### Screening crystals that contain vanadium for a target mean nearest-neighbour distance

Search among 13 crystals that contain vanadium for a mean nearest-neighbour distance of 1.91 Å, tolerance 0.02 Å. Method: LDA in the unnamed plane-wave code, one candidate per run.

Candidates and their known mean atomic mass:

| candidate | structure | mean atomic mass (u) |
|---|---|---|
| TaVSi4 | P2 | 57.4 |
| V4Co7Ge6 | Im-3m | 61.9 |
| VSnPbC | Pmm2 | 97.2 |
| TiNb2VO8 | Cm | 34.4 |
| RbVCrO6 | Imma | 31.6 |
| VO | I-4m2 | 33.5 |
| HfVO4 | P-4m2 | 48.9 |
| V3Co2NiSi3 | P3m1 | 46.0 |
| HfVNi4 | Pmmn | 77.4 |
| Ti2VCu3 | P3m1 | 56.2 |
| V2NO | P4/mmm | 33.0 |
| NbVNi4 | Pmmn | 63.1 |
| V4N3O | Pm-3m | 32.7 |

For crystals that contain vanadium, earlier results show a trend: those with a higher mean atomic mass mostly have a larger mean nearest-neighbour distance. The search uses this.

1. HfVO4 is calculated first and gives 1.96 Å.
2. The result is above target. We move to a lower mean atomic mass and pick V3Co2NiSi3 (46.0 u). Result: 2.29 Å.
3. For V3Co2NiSi3 the result moved away from the target. The mean atomic mass is a rough guide only. We continue. Since the last result was too high, a candidate with a lower mean atomic mass was taken. For RbVCrO6 (31.6 u), 1.92 Å was obtained.

This crystal fits the target 1.91 Å. The search ends here, after three runs.